For K (bcc), we search for the pressure that yields a density of 1.059 g/cm³ within 0.020 g/cm³, running PET-MAD-S 1.6 calculations in UPET. Runs are available at 0, 1, 2 and 3 GPa and at no other settings.

Starting at 0 GPa, we find 0.861 g/cm³.

The current result is too low, and pressure raises the density. The next run therefore uses 1 GPa and yields 1.067 g/cm³.

The value now falls within the tolerance, which ends the search after two runs.

From an interpolation between the runs, exactly 1.059 g/cm³ falls at about 0.96 GPa.